We look for the biaxial strain in the (0001) plane that brings the density of Cd8Te3Se5 (P3m1) to 5.86 g/cm³, within 0.01 g/cm³, calculating each setting with PBEsol in VASP. We can only run the calculations at -3, -2, -1 and 0 %.

The first run, at 0 %, gives 5.72 g/cm³.

The value so far is too low. Since stretching a crystal usually lowers its density, we move to -2 %, which gives 5.85 g/cm³. The value lies within the tolerance of the target, so no further runs are needed.